Formation energy of crystals that contain cadmium and selection of a candidate

The aim is to identify which of 14 crystals that contain cadmium has a formation energy of -2.286 eV/atom, within 0.080 eV/atom. The formation energy is calculated for one candidate at a time with PBEsol in VASP 6.6.1. Earlier calculations provide the mean nearest-neighbour distance for every candidate, as shown below.

| candidate | mean nearest-neighbour distance (Å) |
|---|---|
| Zn5CdW2N8 (P1) | 1.9419 |
| ZnCdSi2O6 (C2/c) | 1.7298 |
| MgGa4CdO8 (F-43m) | 2.0094 |
| MgCd2Cu2HgO6 (Cm) | 2.0340 |
| CdS2 (Pa-3) | 2.2781 |
| TaVCdO6 (Cm) | 1.8507 |
| Zn6Cd2SeS7 (Cm) | 2.3523 |
| MgCdGe2P4 (I-4) | 2.3826 |
| ScCdSbS4 (I-4) | 2.4804 |
| CdFeSeS (Cm) | 2.3510 |
| Ga4CdCuO8 (F-43m) | 2.0023 |
| ZnCd2HgSe4 (Pm) | 2.5461 |
| MgZnCd2Se2S2 (P3m1) | 2.4497 |
| ZnCdTe2 (Pmc2_1) | 2.6744 |

In earlier results for crystals that contain cadmium, the mean nearest-neighbour distance and the formation energy mostly rise together: a larger mean nearest-neighbour distance goes with a higher formation energy. This trend is used in selecting the next candidate.

The search begins with ZnCdTe2, giving -0.375 eV/atom. Since the value was above the target, Zn5CdW2N8 was tried next, with a smaller mean nearest-neighbour distance of 1.9419 Å. The result was -0.280 eV/atom. The result for Zn5CdW2N8 moved away from the target, contrary to the rule of thumb, so the mean nearest-neighbour distance is evidently not the only factor. The search continues. As the last result is too high, ZnCdSi2O6, with a smaller mean nearest-neighbour distance (1.7298 Å), was calculated next and gave -2.244 eV/atom. The result lies within the tolerance, and the crystal is taken as the one that was looked for.